At which share of K replaced by Cs does the volume per atom of KS (P-62m) equal 38.34 Å³, within 0.40 Å³? Calculations with PBEsol in VASP 6.6.1 settle it. The search is limited to 0, 16.7, 50, 83.3 and 100 %. Runs cannot be made at any other setting.

The first run is at 83.3 %. It gives 36.82 Å³. The result lies below the target. A second setting is needed to see the trend. At 16.7 %, the value is 31.05 Å³. The value moved away from the target. So the search turns round, to 100 %. The result is 38.31 Å³. The result meets the target of 38.34 Å³ within the tolerance. The search stops after three runs.